A wanted transverse strain for SiGe9 (R3m) by adjusting the strain along [11-20] under uniaxial stress

Calculations with MACE-MPA-0 in MACE are used to find the strain along [11-20] under uniaxial stress at which the transverse strain of SiGe9 (R3m) equals 0.257 % within 0.050 %. Only the settings -2, -1, +1 and +2 % are available for calculation, and no values in between can be run.

First, +2 %: the run gives -0.488 %.

It is known that a crystal that is stretched in one direction usually shrinks across it. Because the current value is too low, the next run used -1 % and obtained 0.247 %.

That result is within the tolerance, and the search stops after two runs.